Search among crystals that contain indium for a given maximum zone-centre phonon frequency without LO shift

The question is which of 10 crystals that contain indium reaches a maximum zone-centre phonon frequency without LO shift of 303.32 cm⁻¹, with a tolerance of 20.00 cm⁻¹. Candidates are calculated individually with PBEsol in VASP 6.6.1. For each candidate, the mean nearest-neighbour distance from earlier calculations is given below.

```
candidate,structure,mean nearest-neighbour distance (Å)
Al3InAs3P,Cm,2.43
InTlP2,R3m,2.56
Ba3In2Cl2O5,I4/mmm,2.44
InAgSe2,I-42d,2.61
MgGaInO4,Imma,2.02
In2AuSb2,P2/c,2.85
YScIn2N4,Pmmm,2.30
AlIn3Bi4,P3m1,2.85
Al2InAs3,P3m1,2.48
In4SbP2N,Pmm2,2.39
```

The candidates are crystals that contain indium. For such crystals that contain indium, earlier results link a larger mean nearest-neighbour distance with a lower maximum zone-centre phonon frequency without LO shift in most cases. The choice relies on this link.

The first calculation, for Al2InAs3, yields a maximum zone-centre phonon frequency without LO shift of 362.94 cm⁻¹. To bring the value down, InTlP2 is calculated next, with a larger mean nearest-neighbour distance of 2.56 Å. It yields 312.52 cm⁻¹. With this result the target of 303.32 cm⁻¹ is met, and the search stops after two runs.